At which pressure does the lattice parameter c of YAgO2 (P6_3/mmc) reach 12.255 Å, within 0.010 Å? Calculations with PBEsol in CP2K answer this. The available settings are 0, 4, 8, 12 and 16 GPa, and no others.

At 0 GPa, the first run gives 12.329 Å. The result is too high. Recall that pressure usually shortens the lattice parameters. We therefore try 8 GPa and get 12.209 Å. From the last two runs, a straight line puts the target at about 4.9 GPa. The nearest setting is 4 GPa. There we get 12.262 Å. This meets the target 12.255 Å. No further runs are needed.